A target elastic constant C11 among elemental crystals

The goal is to find, among 10 elemental crystals, a crystal whose elastic constant C11 is 144.1 GPa to within 5.0 GPa. The elastic constant C11 was computed with PET-OMat-S in UPET, candidate by candidate.

The table below lists the volume per atom of each candidate, as known from earlier calculations.

| candidate | volume per atom (Å³) |
|---|---|
| C (R-3) | 5.7 |
| Al (hcp) | 16.5 |
| Bi (bcc) | 32.5 |
| Na (I4/mmm) | 36.9 |
| Ca (fcc) | 42.1 |
| Cu (bcc) | 11.8 |
| Au (hcp) | 18.0 |
| Sb (Pm-3m) | 29.6 |
| Ac (fcc) | 45.4 |
| Si (diamond) | 20.4 |

The earlier results for elemental crystals point to a trend: a larger volume per atom mostly goes along with a lower elastic constant C11. That's what guides the choice here.

1. The first calculation is for Bi. It gives 29.4 GPa.
2. Too low. Moving to a smaller volume per atom, the next candidate is Sb (29.6 Å³), which gives 132.5 GPa.
3. That's too low, so next is a crystal with a smaller volume per atom: Si, at 20.4 Å³. It gives 146.7 GPa.

This crystal fits 144.1 GPa, which means the search is over after three runs.